The task is to find the pressure at which W (bcc) has a Drude plasma energy of 8.027 eV, to within 0.030 eV. Each run uses PW91 in FLEUR. The crystal structures had been relaxed with PBEsol before these calculations. Runs can only be done at 0, 4, 8, 12 and 16 GPa. Nothing in between is available.

The first run, at 0 GPa, gives 7.879 eV. Run 1 was at an end of the available range. The value was too low. The search continues on the one remaining side. Setting 8 GPa gives 8.150 eV. A straight line through the last two runs reaches the target at about 4.4 GPa. The nearest available setting is 4 GPa, which gives 8.020 eV. That is close enough to the target of 8.027 eV, so the search stops here after three runs.